Searching over the shear strain between [100] and [001] to reach a target mean nearest-neighbour distance for CuAg2Mo2 (I4mm)

In this example we wanted to know at which shear strain between [100] and [001] the mean nearest-neighbour distance of CuAg2Mo2 (I4mm) reached 2.6870 Å, within 0.0010 Å. We answered this with PBE calculations in the unnamed plane-wave code. We could only run calculations at 0, +2.25, +4.5 and +6.75 %, so we limited the search to these settings.

As a starting point we chose +6.75 %. The result was 2.6724 Å. We had started at one end of the range, and the result there was already too low. Because no setting lay further out on that side, the search could only continue in the other direction. The next run used +4.5 % and returned 2.6812 Å. The last two runs defined a straight line, which met the target at about +3.0 %. We chose +2.25 % as the nearest setting, and it gave 2.6870 Å. That was close enough, and the search ended here.

To review the procedure, the table below shows every run in the order in which it was performed.

| strain (%) | mean nearest-neighbour distance (Å) |
|---|---|
| 6.75 | 2.6724 |
| 4.5 | 2.6812 |
| 2.25 | 2.6870 |